A target density among crystals of space group P4/nmm that contain bismuth

We have 9 crystals of space group P4/nmm that contain bismuth. We want one with a density of 5.09 g/cm³, give or take 0.30 g/cm³. Each candidate is calculated in turn with PET-OMAD-S in UPET 0.3.1.

Each candidate's mean atomic mass is known in advance, as follows:

| candidate | mean atomic mass (u) |
|---|---|
| RbMgBi | 106 |
| CsMgBi | 122 |
| CuBiSeO | 92 |
| KCdBi | 120 |
| LuPtBi | 193 |
| TaSiBi | 139 |
| AgBiTeO | 115 |
| NaMgBi | 85 |
| KMgBi | 91 |

We know something from earlier results. In crystals of space group P4/nmm that contain bismuth, the density is mostly higher when the mean atomic mass is higher. The search uses this. Starting with TaSiBi, we obtain 12.04 g/cm³. The last result is too high. So the next candidate has a lower mean atomic mass: NaMgBi, at 85 u. It gives 4.96 g/cm³. The target was 5.09 g/cm³. This crystal meets it, so the search stops here.